### Adjustment of strain along [001] under uniaxial stress to reach a specified mean nearest-neighbour distance for TaNb4N5 (Cm)

The strain along [001] under uniaxial stress required for the mean nearest-neighbour distance of TaNb4N5 (Cm) to reach 2.2062 Å, within a tolerance of 0.0020 Å, is located by a series of PET-MAD-S 1.6 runs in UPET 0.3.1. The search was confined to the discrete settings -3, -2, -1 and 0 %.

An initial run at 0 % yields 2.2231 Å. Because stretching a crystal usually moves its atoms apart and the current value was too high, -2 % was chosen for the next run, giving 2.1908 Å. The target is estimated at roughly -1.0 % by a straight line through the last two points. The calculation is performed at the nearest available setting, -1 %, giving 2.2074 Å. The tolerance is therefore satisfied, and the search was completed after three runs.